Which of 8 crystals of space group I4/mmm has a mean nearest-neighbour distance of 2.5613 Å, within 0.0200 Å? To answer this, we calculate the mean nearest-neighbour distance with SevenNet-0 in SevenNet, one candidate at a time.

The mean atomic mass is already known for every candidate and is listed in the table below.

| candidate | mean atomic mass (u) |
|---|---|
| BaFe2As2 | 79.8 |
| SrRh2P2 | 71.1 |
| SrFe2As2 | 69.8 |
| In2Cu | 97.7 |
| Mg5Cd2O7 | 32.7 |
| CaFe2As2 | 60.3 |
| Bi2SeO2 | 105.8 |
| BaMnSb2 | 108.9 |

For crystals of space group I4/mmm, a higher mean atomic mass has mostly gone together with a larger mean nearest-neighbour distance in earlier results. We use this to decide which candidate to try. First we calculate SrFe2As2 and obtain 2.5135 Å. That is too low, so the next candidate should have a higher mean atomic mass: SrRh2P2, at 71.1 u. It gives 2.5512 Å. This crystal therefore meets the target, and the search stops after two runs.